### Picking a crystal from the crystals that contain nickel by its formation energy

Target: a formation energy of 0.514 eV/atom, within 0.040 eV/atom, among 9 crystals that contain nickel. Calculations are rev-vdW-DF2 in VASP 6.6.1, one candidate per run.

The table below gives the mean atomic mass of each candidate, which I already had.

```json
[
  {"candidate": "Ni2SBr2O (Pmm2)", "mean atomic mass (u)": 54},
  {"candidate": "NiPb2N2 (I4/mmm)", "mean atomic mass (u)": 100},
  {"candidate": "NiICl (R3m)", "mean atomic mass (u)": 74},
  {"candidate": "Al4Ni3Ru (P4/mmm)", "mean atomic mass (u)": 48},
  {"candidate": "NiSbO3 (P4mm)", "mean atomic mass (u)": 46},
  {"candidate": "CrNiCl6 (R3)", "mean atomic mass (u)": 40},
  {"candidate": "Ni2Pd2SiGe (P4mm)", "mean atomic mass (u)": 72},
  {"candidate": "Co3Ni2Cu (P-3m1)", "mean atomic mass (u)": 60},
  {"candidate": "NiSe (wurtzite)", "mean atomic mass (u)": 69}
]
```

Among crystals that contain nickel, a higher mean atomic mass has mostly gone with a higher formation energy in earlier results, so I let that guide the choice. Starting with NiSbO3, I get a formation energy of -1.061 eV/atom. Below target. Next candidate: NiPb2N2, mean atomic mass 100 u, which is higher. It gives 0.541 eV/atom. Good enough: this crystal meets the target, and it took two runs.